The question is at which strain along [11-20] under uniaxial stress the uniaxial stress of AlCo (R-3m) reaches -2.799 GPa, within 0.200 GPa. I answered it with calculations using PBEsol in VASP 6.6.1. Settings other than -1.5, -0.75, +0.75 and +1.5 % could not be run, so only those values are covered.

A first run at +0.75 % yields 0.718 GPa. The value so far is too high. Since more stretching needs more tensile stress, the next setting to try is -0.75 %, which gave -1.234 GPa. Linearly, the last two runs point to about -1.95 %. I used -1.5 %, the nearest setting, and got -2.762 GPa. Close enough: the result is within tolerance, and three runs were needed in total.